Question: at which share of Gd replaced by La does GdPtBi (half-Heusler) reach a mean nearest-neighbour distance of 3.021 Å, to within 0.004 Å? The answer comes from PBE calculations run in the unnamed code. Runs exist for 0, 25, 50, 75 and 100 % and for no other settings.

A first calculation at 25 % comes out at 2.945 Å.
This is too low. A single run can't tell us which way to move, so the next run is at 75 %, giving 2.979 Å.
Still short of the target, though moving the right way. Going on to 100 % gives 3.019 Å.
That is within the tolerance, so the search stops here.